For Zr5Sn3O (P6_3/mcm), the shear strain between [0001] and [1-100] is sought at which the mean nearest-neighbour distance equals 2.611 Å to within 0.003 Å. The mean nearest-neighbour distance is calculated with LDA using VASP 6.6.1. It should be recorded that runs were possible at 0, +2.25, +4.5 and +6.75 % and at no other settings.

A first calculation was made at 0 %. It gave 2.645 Å. Because the first run was made at the extreme setting and its result was too high, the search can proceed in one direction only. The run at +2.25 % followed and gave 2.626 Å. According to a linear estimate based on the last two runs, the target lies at about +4.0 %. The nearest possible setting is +4.5 %, and it gave 2.609 Å. The target is thus met within the tolerance, and the search concludes.